In this exercise, the ionisation energy of 12 films that contain sodium is calculated candidate by candidate with PBE in VASP 6.6.1, until one is found at 2.64 eV within 0.20 eV. It should be mentioned that the crystal structures had been relaxed with PBEsol before these values were calculated.

For each candidate, the band gap has already been calculated. The table gives these values.

| candidate | crystal structure | film | band gap (eV) |
|---|---|---|---|
| BaNaP(10-10) | P-62m | 6.8 Å | 0.535 |
| Na2HCl(11-20) | R-3m | 7.4 Å | 3.319 |
| NaAgBrCl(11-20) | R3m | 8.1 Å | 2.402 |
| NaLiCl2(110) | P4/mmm | 8.1 Å | 5.336 |
| Na3LiS4(11-20) | P-6m2 | 10.8 Å | 1.173 |
| NaNbO3(11-20) | R3c | 8.2 Å | 2.819 |
| Cs2NaBr3(11-20) | P-3m1 | 9.5 Å | 3.883 |
| NaBiS2(11-20) | R-3m | 4.0 Å | 2.333 |
| NaAgO(110) | half-Heusler | 3.9 Å | 0.783 |
| RbNaLi2O2(100) | Pmn2_1 | 5.2 Å | 1.356 |
| Na3SbSe4(001) | I-43m | 14.8 Å | 1.171 |
| K2Na3Cl5(001) | – | 14 Å, K at the surface | 4.702 |

Since earlier results for films that contain sodium show that a larger band gap mostly accompanies a higher ionisation energy, we let the band gap guide the choice. We begin with NaAgBrCl(11-20), for which the calculation gives 5.56 eV. Too high a value calls for a smaller band gap. The next candidate is BaNaP(10-10), at 0.535 eV, and it yields 2.60 eV. The value is within the tolerance of the target, and this crystal is the one sought.